What we set out to find was the biaxial strain in the (0001) plane that brought the density of ZrSeS (P3m1) to 4.545 g/cm³ within 0.010 g/cm³, using rev-vdW-DF2 calculations in Quantum ESPRESSO 7.5. Only the settings 0, +1, +2 and +3 % are admissible for the calculations.

Our first try was at 0 %, which came out at 4.689 g/cm³. At this point the value was too high. We knew that stretching a crystal usually lowers its density, so we moved to +2 %, which gave 4.549 g/cm³. So we had hit the target within the tolerance and stopped.